### Identification of a crystal with a specified electron affinity among films that contain aluminium

The search concerns which of 10 films that contain aluminium has an electron affinity of 4.82 eV to within 0.05 eV. Candidates are evaluated one by one using HSE06 in VASP. The crystal structures were not relaxed in these calculations but taken from a prior relaxation with PBEsol.

Earlier calculations provide the band gap of every candidate, and these values are collected below.

| candidate | crystal structure | film | band gap (eV) |
|---|---|---|---|
| AlCuTe2(110) | I-42d | 4.2 Å | 2.51 |
| AlAgSeS(010) | Cc | 4.1 Å | 3.55 |
| AlIn2As3(100) | Imm2 | 8.4 Å | 1.85 |
| Al2GaSb3(010) | Imm2 | 6.5 Å | 0.27 |
| Al3As2P(100) | I-4m2 | 9.9 Å | 1.43 |
| YAl4N5(100) | C2/m | 13.0 Å | 1.26 |
| AlInAsP(11-20) | P3m1 | 6.1 Å | 1.73 |
| AlIn2SbAs2(11-20) | P3m1 | 4.3 Å | 2.18 |
| Al2GaP3(11-20) | P3m1 | 3.9 Å | 2.87 |
| Al2SbP(11-20) | R3m | 10.3 Å | 0.95 |

Earlier results for films that contain aluminium show that a larger band gap mostly goes with a smaller electron affinity, and this trend is used to guide the choice of candidates.

The search begins with Al3As2P(100), for which an electron affinity of 4.46 eV is calculated. The value falls short of the target, so a candidate with a smaller band gap is chosen. For Al2SbP(11-20) (0.95 eV), 4.41 eV is obtained. Against the rule of thumb, Al2SbP(11-20) gives a value further from the target. The band gap is therefore not the only relevant factor, and further candidates are examined. A smaller band gap is sought next because the value is too low, and Al2GaSb3(010), with a band gap of 0.27 eV, gives 4.79 eV. This result is within the tolerance, so this crystal was identified as the one sought.